Identifying a candidate with the required maximum zone-centre phonon frequency without LO shift among crystals that contain indium

The aim is to find which of 12 crystals that contain indium has a maximum zone-centre phonon frequency without LO shift of 739.93 cm⁻¹, to within 20.00 cm⁻¹. The maximum zone-centre phonon frequency without LO shift is calculated for one candidate at a time with PET-MAD-S 1.6 in UPET.

The candidates and their mean nearest-neighbour distance, as obtained in earlier calculations, are tabulated below.

```
candidate     structure  mean nearest-neighbour distance (Å)
Cs2InAgBr6        Fm-3m                                 2.96
ScAl3In4N8           Cm                                 1.99
Ti3In3Ir2         P-62m                                 2.76
Sc6InN7            Immm                                 2.24
Ta2InSnS4         P-6m2                                 2.56
In2TeS           Pmn2_1                                 2.63
In2Au2PdSb        P-4m2                                 2.80
In8CuAu            C222                                 2.75
InCu4Sn           F-43m                                 2.66
Al2In3Sb3As2        R3m                                 2.63
InCu2Sb           P-6m2                                 2.60
AlIn2P2N           P3m1                                 2.31
```

Earlier results for crystals that contain indium show that those with a larger mean nearest-neighbour distance mostly have a lower maximum zone-centre phonon frequency without LO shift, and this guides the choice of candidates. A first calculation, for Cs2InAgBr6, returns 169.81 cm⁻¹. With the value below the target, a candidate with a smaller mean nearest-neighbour distance is needed, and Sc6InN7 (2.24 Å) gives 655.20 cm⁻¹. The result lies below the target. The next choice, ScAl3In4N8, has a smaller mean nearest-neighbour distance of 1.99 Å and gives 734.57 cm⁻¹. This meets the target of 739.93 cm⁻¹ to within tolerance, and the search among the crystals ends.